# Looking through crystals of space group Imm2 for a given volume per atom

The task is to find, among 9 crystals of space group Imm2, one with a volume per atom of 26.1 Å³ (within 0.7 Å³). Candidates are calculated one by one using optB88-vdW in CP2K 2026.2. For guidance, here is the known mean atomic mass of each candidate.

```
candidate    mean atomic mass (u)
Al2GaSb3                    81.49
Zr2NbCN2                    52.56
In5As4P                     90.48
YScGaN3                     40.93
Ta3Nb2Si2C3                 82.09
Ti2WMoCN                    66.92
Ge3SnSe2S2                  69.83
Ti2Mo2CN                    52.28
Ti2NbCN2                    38.11
```

Among crystals of space group Imm2, a higher mean atomic mass has mostly gone with a larger volume per atom in earlier results. That guides the choice here.

For Ti2Mo2CN, the first candidate, the calculation gives 12.8 Å³. The last result sits below the target. Next comes Al2GaSb3, with its higher mean atomic mass of 81.49 u, and it gives 30.4 Å³. The linear estimate is a mean atomic mass of about 74.35 u. Ge3SnSe2S2, whose mean atomic mass is 69.83 u, comes nearest and gives 24.2 Å³. After three runs, nothing fits. Judging from the results and the search rule, the mean atomic mass we need should lie between 69.83 u and 81.49 u, and no candidate left to try has a value there. Nearest was Ge3SnSe2S2, with 24.2 Å³.